Using LDA in VASP 6.6.1, I calculate the transverse speed of sound of 12 crystals of space group P3m1 one at a time until one gives 1.3 km/s within 0.1 km/s. The table gives the volume per atom of each candidate, taken from earlier calculations.

| candidate | volume per atom (Å³) |
|---|---|
| Ga3As2P | 21.24 |
| Al3SbP2 | 22.79 |
| ScAlInN3 | 10.47 |
| LuYO3 | 12.36 |
| Zn2TeSe | 24.37 |
| LuInN2 | 15.39 |
| Hg6TeSe3S2 | 27.89 |
| CaZnO2 | 13.94 |
| B6Sb5P | 16.59 |
| Al2PN | 14.68 |
| Y2Al3GaN6 | 10.25 |
| TiSiC2 | 11.28 |

Earlier results for crystals of space group P3m1 show that those with a larger volume per atom mostly have a lower transverse speed of sound. I used this to choose among the candidates.

1. My first calculation is for LuYO3 and gives 2.6 km/s.
2. To bring the value down, I pick B6Sb5P, with a larger volume per atom (16.59 Å³), and get 4.0 km/s.
3. Contrary to the rule of thumb, B6Sb5P took the value further from the target. The volume per atom clearly does not decide everything, and I go on. To bring the value down, I pick Hg6TeSe3S2, with a larger volume per atom (27.89 Å³), and get 1.3 km/s.

This crystal meets the target of 1.3 km/s, which ends the search.